This search aims to find which of 13 crystals of space group P-3m1 reaches a volume per atom of 19.4 Å³, to within 0.7 Å³. The calculations use MS2 in VASP, one crystal after another. For every candidate, the mean atomic mass is known in advance and given in the following table.

| candidate | mean atomic mass (u) |
|---|---|
| CoCuSn2 | 89.97 |
| FeMo2 | 82.58 |
| SiGe | 50.36 |
| Hf2TaC3 | 95.66 |
| SrMg2N2 | 32.85 |
| In3Pt2 | 146.92 |
| In3Pd2 | 111.46 |
| CuAu5Sn6 | 146.72 |
| Y2O3 | 45.16 |
| SiSn | 73.40 |
| Cs2PtGe2 | 121.23 |
| Li2SnN2 | 32.12 |
| GeSn2Te3 | 115.47 |

Earlier results for crystals of space group P-3m1 offer a useful guide: among them, a higher mean atomic mass mostly goes with a larger volume per atom. That pattern shapes the choice of which candidate to try.

First in line is CoCuSn2, with a calculated volume per atom of 17.1 Å³. The result falls short, which calls for a crystal with a higher mean atomic mass. The choice falls on Hf2TaC3, at 95.66 u, and the calculation gives 11.8 Å³. The result for Hf2TaC3 moved away from the target, against the rule of thumb, so the mean atomic mass is evidently not all that counts. The search goes on. Since the value is below the target, the search moves to a crystal with a higher mean atomic mass, namely Cs2PtGe2 (121.23 u), which gives 45.0 Å³. Drawing a straight line through the two latest results suggests a mean atomic mass of roughly 101.51 u. The nearest remaining candidate is In3Pd2, at 111.46 u, which yields 19.6 Å³. That is within the tolerance, so this crystal is the one the search was looking for, found after four runs.